We look for the pressure that gives Si4SnC5 (R3m) a mean nearest-neighbour distance of 1.9016 Å, within 0.0020 Å. Each run is a GFN1-xTB calculation in tblite. Runs were possible at a fixed set of settings only. These were 0, 3, 6, 9 and 12 GPa.

We start at 0 GPa. The result is 1.9338 Å. The current value is too high. Here the physics helps, since pressure usually brings the atoms closer together. The next setting is therefore 3 GPa. It gives 1.9249 Å. A linear estimate puts the target at roughly 10.9 GPa. We try 12 GPa, the nearest setting, and get 1.9015 Å. This is close enough to the target of 1.9016 Å. The search stops after three runs.